Adjusting strain along [11-20] under uniaxial stress to reach a specified transverse strain in SiC (R3m)

At which strain along [11-20] under uniaxial stress does the transverse strain of SiC (R3m) reach 0.5 %, within 0.1 %? Calculations with Tersoff in LAMMPS 22 Jul 2025 are used to find it. Calculations are limited to -1.6, -0.8, +0.8 and +1.6 %.

The first run, at +1.6 %, gives -0.3 %. The search moves to -0.8 %, because the value is too low and a crystal that is stretched in one direction usually shrinks across it. At -0.8 % the result is 0.1 %.

Not yet far enough. The search continues to -1.6 %, where the result is 0.4 %. That meets the target of 0.5 %. Search complete.

All runs described above are listed below in the order in which they were made.

```
strain (%)	transverse strain (%)
1.6	-0.3
-0.8	0.1
-1.6	0.4
```